Finding the thickness of a film with (11-20) faces that gives BeSe (wurtzite) the right ionisation energy

This search looks for the thickness of a film with (11-20) faces that brings the ionisation energy of BeSe (wurtzite) to 6.409 eV, to within 0.030 eV, using rSCAN in VASP 6.6.1. The structures themselves were not optimized in this step but had already been relaxed with PBE. Because runs can only be performed at 3.7, 7.3, 11 and 14.6 Å, the question comes down to choosing among these settings.

At 3.7 Å, the opening run comes out at 6.812 eV. The search began at the edge of the range, where the result turned out too high. That narrowed the options to settings on one side only, and the following run, with 11 Å, gives 6.389 eV. That is within the tolerance, so the search ends there, after two runs.